From a pool of 10 crystals of four elements, one candidate at a time is calculated with RPBE in SIESTA 5.4.2, with the goal of finding a band gap of 1.271 eV to within 0.060 eV. Previously computed values of the formation energy are collected for all candidates in the following table.

```
candidate           formation energy (eV/atom)
Co2Pt2Si3Ge (Pm)                         -0.49
ScGaCu2O4 (P-3m1)                        -1.78
Co2Ni2PtSi3 (Pm)                         -0.25
KNaTa2S6 (P4/mmm)                        -0.96
Li2PbSbN (P4/mmm)                         0.02
BeCdSeS (P3m1)                           -0.49
Cs2TaNbO6 (P4/mmm)                       -2.33
SiSnPbC (P3m1)                            0.69
Ta2NbVO10 (Pm)                           -2.63
ZnAl4CdO8 (F-43m)                        -2.37
```

In the case of crystals of four elements, earlier work shows that a higher formation energy is largely associated with a smaller band gap, and the search is steered accordingly. ScGaCu2O4 is calculated first and gives 0.783 eV. The result is below the target, so Cs2TaNbO6, with a lower formation energy of -2.33 eV/atom, is calculated next and gives 1.256 eV. This crystal thus satisfies the target, and the search ends after two runs in total.